This memo sets out a search among 9 crystals that contain magnesium for a band gap of 0.924 eV within 0.100 eV, calculating one candidate at a time with r2SCAN in VASP 6.6.1. The geometries used here are those obtained from an earlier relaxation with PBEsol.

The following table gives the known mean atomic mass for every candidate.

| candidate | structure | mean atomic mass (u) |
|---|---|---|
| Mg3Hg2SeS4 | R3m | 68.13 |
| MgCd3O4 | P-43m | 53.19 |
| MgTiO3 | R-3c | 24.03 |
| Mg2WMoH4O10 | P1 | 27.36 |
| MgZnO2 | P-3m1 | 30.42 |
| MgScGe2 | Amm2 | 53.63 |
| CaMgGe | half-Heusler | 45.67 |
| MgZnCdSnO4 | Pmmm | 48.10 |
| MgTiO3 | cubic perovskite | 24.03 |

Past results for crystals that contain magnesium suggest that a higher mean atomic mass mostly means a smaller band gap, and this is used to guide the search.

Starting with MgZnO2, the band gap comes out at 2.581 eV. Since the value is too high, the search moves to a higher mean atomic mass and takes MgZnCdSnO4 (48.10 u), which yields 0.000 eV. The straight line through the two latest results meets the target at a mean atomic mass of about 41.77 u. Among the remaining crystals CaMgGe, with 45.67 u, is closest, and its result is 0.941 eV. CaMgGe gives 0.941 eV, which satisfies the target. In total, three runs were needed.